Among 12 crystals of space group P-43m, one with a transverse speed of sound of 2.775 km/s, within 0.100 km/s, is to be found. Candidates are calculated one at a time with PET-OMat-S in UPET 0.3.1. Known in advance for all candidates is the mean atomic mass, given in the following table.

```
candidate  mean atomic mass (u)
Ge7C                      65.05
GaIn3Bi4                 156.26
Sn3As4                    93.69
Cd4SeS3                   78.10
Al4P3N                    26.86
Si3As4                    54.85
Ge3As4                    73.94
Si7Sn                     39.41
MnCd3Te4                 112.82
Mg3ZnSe4                  56.77
Mg4Se3S                   45.77
Al4Sb3As                  68.52
```

Previous results for crystals of space group P-43m indicate that a higher mean atomic mass mostly comes with a lower transverse speed of sound. Candidates were chosen with this in mind. First candidate: MnCd3Te4. Result: 1.485 km/s. Too low. Next comes Al4Sb3As, whose mean atomic mass is lower (68.52 u). Result: 2.755 km/s. The target of 2.775 km/s is met by this crystal. The search is complete after two runs.